## Target maximum zone-centre phonon frequency without LO shift of HfC (rock salt): determination of the required shear strain between [001] and [110]

For HfC (rock salt), the shear strain between [001] and [110] giving a maximum zone-centre phonon frequency without LO shift of 450.8 cm⁻¹ within 0.8 cm⁻¹ is located with PBEsol calculations in VASP 6.6.1. Calculations can be carried out only at 0, +1.5, +3 and +4.5 %.

At +4.5 %, a value of 466.1 cm⁻¹ is obtained.

The opening run at the outermost setting gave too high a value. The search was accordingly continued on the only side left, with +3 %, for which 461.2 cm⁻¹ was obtained.

A linear estimate from the last two runs puts the target near -0.2 %. At 0 %, the closest setting available, 451.1 cm⁻¹ is obtained.

This is within the tolerance, and the search ends.